Here's the question. At what biaxial strain in the (0001) plane does the band gap of CsMnI3 (P6_3/mmc) reach 2.75 eV, within 0.01 eV? We answer it with r2SCAN calculations in VASP. We can't pick any setting we like. We can run at -3.6, -2.4, -1.2 and 0 %, and only there.

The first run is at 0 %, and it gives 2.81 eV.

Too high at the extreme setting. So we can drop that end and look only the other way. -1.2 % is next. The result is 2.79 eV.

The straight line through the last two results reaches the target near -3.6 %. So next is -3.6 %, the closest we have. That gives 2.73 eV.

Draw a straight line through the last two runs. It hits the target at about -2.8 %. The nearest setting we can use is -2.4 %. There we get 2.76 eV.

Close enough to 2.75 eV. We can stop.